### Which biaxial strain in the (11-20) plane gives VMoC (P3m1) the right volume per atom

Here we're looking for the biaxial strain in the (11-20) plane that gives VMoC (P3m1) a volume per atom of 11.49 Å³, within 0.02 Å³. The calculations are done with r2SCAN in VASP. We can only run it at -1, -0.5, 0, +0.5 and +1 %, so those are the settings to pick from.

First try: +0.5 %, which gives 11.73 Å³. The value so far is too high, and we know that stretching a crystal usually gives it more volume. That points us to 0 %, which gives 11.64 Å³.

The linear estimate from the last two runs puts the target at about −0.83 %. At −1 %, the nearest option, we get 11.48 Å³. This is close enough to 11.49 Å³, within the tolerance, so the search is done after three runs.